This part of the data set records a search for the biaxial strain in the (0001) plane that brings the density of AlBAs2 (R3m) to 4.26 g/cm³, to within 0.01 g/cm³, using calculations with PBE in CP2K 2026.2. Because runs are possible only at -2.25, -1.5, -0.75 and 0 %, any setting outside this list lies beyond what the data set can address.

At 0 %, the starting point, the calculation yields 4.15 g/cm³. The value so far was too low, and since stretching a crystal usually lowers its density, the search moved to −0.75 %, which gave 4.21 g/cm³. Drawing a straight line through the two most recent results puts the target at about −1.38 %. The closest setting that can be used is −1.5 %, which gives 4.26 g/cm³. This meets the target of 4.26 g/cm³ within the tolerance, and the search stopped after three runs in total.